# Search over biaxial strain in the (001) plane for a chosen volume per atom of HfC (rock salt)

I want the biaxial strain in the (001) plane at which HfC (rock salt) has a volume per atom of 12.514 Å³, to within 0.020 Å³. The runs are PW91 calculations in GPAW 26.7.0. The settings available to me are -1, -0.5, 0, +0.5 and +1 %, and no others.

Starting point: -1 %, giving 12.425 Å³.

The value so far is too low. Since stretching a crystal usually gives it more volume, I moved to 0 %, which gives 12.623 Å³.

Taking the last two points as a straight line puts the target at roughly -0.55 %, so I go to -0.5 %, the nearest setting. It gives 12.524 Å³.

Close enough to 12.514 Å³. I stop the search after three runs.